The question here is which of 12 crystals of space group C2/m has a longitudinal speed of sound of 6.81 km/s, within 0.20 km/s. We calculate the longitudinal speed of sound one candidate at a time, with PET-OMat-S in UPET. Earlier calculations give the volume per atom of all candidates, collected in the following table.

| candidate | volume per atom (Å³) |
|---|---|
| Mn2Fe5Co | 11.283 |
| Ta2NiSnO8 | 14.183 |
| NbAs2 | 18.588 |
| MnFe2Ni3 | 11.426 |
| Ni2Mo3 | 13.713 |
| YSc2N3 | 12.607 |
| YGaInAs3 | 23.137 |
| Al3Rh2Ir | 13.580 |
| YScInN3 | 13.170 |
| Co3Ni2 | 10.796 |
| LiZr2S4 | 20.608 |
| Sc2Al2InN5 | 10.618 |

For crystals of space group C2/m, earlier calculations suggest that as volume per atom rises, longitudinal speed of sound tends to fall. The choice of the next candidate follows this trend. The first candidate is YGaInAs3, and its longitudinal speed of sound comes out at 3.83 km/s. Since we fell short, the next choice is Ta2NiSnO8, with a smaller volume per atom of 14.183 Å³. Its result is 4.48 km/s. The result is below the target. Next is Sc2Al2InN5, whose volume per atom is smaller at 10.618 Å³, and it comes out at 8.42 km/s. A straight line through the last two results puts the target at a volume per atom of about 12.075 Å³. Of the candidates left, YSc2N3 comes nearest with 12.607 Å³, and it gives 8.54 km/s. The rule of thumb did not hold for YSc2N3, whose result moved away from the target. So volume per atom alone does not decide it. We need to come down, so we try Ni2Mo3, whose volume per atom of 13.713 Å³ is larger. The calculation gives 5.96 km/s. Drawing a straight line through the two latest results, we expect the target near a volume per atom of 13.349 Å³. The closest remaining candidate is YScInN3 (13.170 Å³), which gives 6.89 km/s. This is the crystal we were looking for, and the search ends here.